At which pressure does the maximum zone-centre phonon frequency without LO shift of Ni3Cu (Cu3Au type) reach 334 cm⁻¹, within 1 cm⁻¹? We answer this with EAM calculations in LAMMPS 22 Jul 2025. Only the settings 0, 2, 4, 6 and 8 GPa can be used.

The search begins at 2 GPa, which gives 317 cm⁻¹.

This is too low. One run does not show which way to go, so a second run is made at 0 GPa. It gives 310 cm⁻¹.

From a straight line through the last two points, the target lies at about 6.9 GPa. The run at 6 GPa gives 329 cm⁻¹.

A linear estimate from the last two runs puts the target near 7.6 GPa. We run at 8 GPa, the closest setting, and get 335 cm⁻¹.

This lies within the tolerance. The search stops here, after four runs.